The band gap of Sr3HfTiO7 (I4mm) as a function of strain along [100] under uniaxial stress

For Sr3HfTiO7 (I4mm), the task is to locate the strain along [100] under uniaxial stress that gives a band gap of 1.79 eV, with a tolerance of 0.01 eV. The runs are done with PBEsol in VASP. The calculations can only be run at the following settings: -2.4, -1.2, 0, +1.2 and +2.4 %.

The search begins at +1.2 %, where the value is 1.82 eV. We are above the target, and with only one run the way forward is not clear. At 0 % the value is 1.84 eV. A linear estimate based on the last two runs places the target at roughly +3.0 %. At +2.4 %, the closest setting we can use, the result is 1.79 eV. This agrees with the target within the tolerance, which concludes the search.